Maximum zone-centre vibration frequency of HfN (rock salt) as a function of share of Hf replaced by Sc

Target: a maximum zone-centre vibration frequency of 501.68 cm⁻¹ (tolerance 1.00 cm⁻¹) for HfN (rock salt), adjusted through the share of Hf replaced by Sc. Method: PET-MAD-S 1.6, UPET 0.3.1. Calculations are available only at 0, 25, 50, 75 and 100 %.

A first run was made at 75 %. It gives 504.65 cm⁻¹.

The result lies above the target. A second run at 50 %, needed to establish the direction, gives 501.41 cm⁻¹.

The result agrees with the target of 501.68 cm⁻¹ within the tolerance, so no further runs were made.